Goal: among 11 tin-doped crystals, find one whose substitution energy is 4.75 eV within 0.20 eV. Method: MACE-MPA-0 calculations in MACE 0.3.16, one candidate after another. From earlier calculations, the change in volume per atom of every candidate is already known:

```
candidate     crystal structure                      defect  change in volume (%)
Al2Cu                 CdI2 type  Sn-doped, cell of 27 atoms                 3.208
B6AsP2N3                     Cm  Sn-doped, cell of 24 atoms                 3.645
Ga2In4As5P                 P3m1  Sn-doped, cell of 36 atoms                 1.160
InN                 zinc blende  Sn-doped, cell of 32 atoms                -0.211
ScGaO3                      R-3  Sn-doped, cell of 40 atoms                 0.362
Na3SbSeS3                   R3m  Sn-doped, cell of 32 atoms                 0.948
HfTi2CN2                 I4/mmm  Sn-doped, cell of 30 atoms                 2.186
AlCo2Si2                  P-3m1  Sn-doped, cell of 45 atoms                 1.266
GaIn2Sb2As                 P3m1  Sn-doped, cell of 24 atoms                -0.032
Al2In4Sb3As3               P3m1  Sn-doped, cell of 36 atoms                 0.189
Ga2SbAs                    Pmm2  Sn-doped, cell of 24 atoms                 2.209
```

Among tin-doped crystals, a larger change in volume per atom mostly goes with a higher substitution energy, as earlier results show. We use this to choose among the candidates.

The first calculation is for Sn-doped AlCo2Si2 and gives 2.08 eV.

The value is short of the target, so a crystal with a larger change in volume per atom comes next. For Sn-doped Al2Cu, with 3.208 %, the result is 0.77 eV.

The result for Sn-doped Al2Cu moved away from the target, against the rule of thumb. So the change in volume per atom does not decide everything. The search continues. To raise the result, we choose a larger change in volume per atom. The candidate Sn-doped B6AsP2N3 (3.645 %) gives 4.75 eV.

The result lies within the tolerance around the target, which makes this crystal the answer to the search.